The following question is considered: at which pressure is a lattice parameter b of 7.4353 Å obtained for In4AsN3 (Pmm2), within 0.0100 Å? It is answered by calculations with PBEsol in VASP 6.6.1. The settings open to calculation are restricted to 0, 5, 10 and 20 GPa.

The first run, at 20 GPa, gives 7.2735 Å. The value obtained so far is too low. Since pressure usually shortens the lattice parameters, the next run is made at 5 GPa, which gives 7.4318 Å. With this result the target of 7.4353 Å is reached within the tolerance, and the search is ended.